## Finding a crystal with a wanted maximum zone-centre phonon frequency without LO shift among crystals of the CdI2 type

The aim is to find, among 14 crystals of the CdI2 type, a crystal whose maximum zone-centre phonon frequency without LO shift is 314.13 cm⁻¹ within 10.00 cm⁻¹. Each candidate is calculated in turn with r2SCAN+D3(BJ) in VASP. The following values of bulk modulus for the candidates come from earlier calculations.

```
candidate  bulk modulus (GPa)
SiS2                       48
PtS2                       51
TiTe2                      33
TiSe2                      38
ZrS2                       38
PtSe2                      46
HfS2                       40
ZrSe2                      35
HfTe2                      26
SiO2                      103
SnSe2                      33
HfSe2                      35
SiSe2                      41
ZrTe2                      27
```

The choice rests on earlier results for crystals of the CdI2 type, in which a higher bulk modulus mostly comes with a higher maximum zone-centre phonon frequency without LO shift.

Calculated first, SnSe2 gives a maximum zone-centre phonon frequency without LO shift of 250.91 cm⁻¹. The result is too low. Next is HfS2, whose bulk modulus is higher at 40 GPa, and it gives 338.89 cm⁻¹. Since the value is too high, TiSe2 follows, with its lower bulk modulus of 38 GPa. The result is 308.05 cm⁻¹. Its result matches the target of 314.13 cm⁻¹ within the tolerance, and the search stops after three runs.